## Adjusting the pressure to reach a target lattice parameter c in Ti8Si5Ge3 (Cm)

Here it is shown how the pressure can be found at which the lattice parameter c of Ti8Si5Ge3 (Cm) equals 6.58 Å to within 0.01 Å. Each run is a calculation with PBE in VASP. For this question, the settings at which runs can be carried out are 0, 2, 4 and 8 GPa, and no others.

To begin with, a calculation is made at 0 GPa. It gives 6.67 Å. A value that is too high has been obtained. As pressure usually shortens the lattice parameters, the next run is made at 4 GPa. This run yields 6.58 Å. The required accuracy has been reached, and the search is finished with two runs.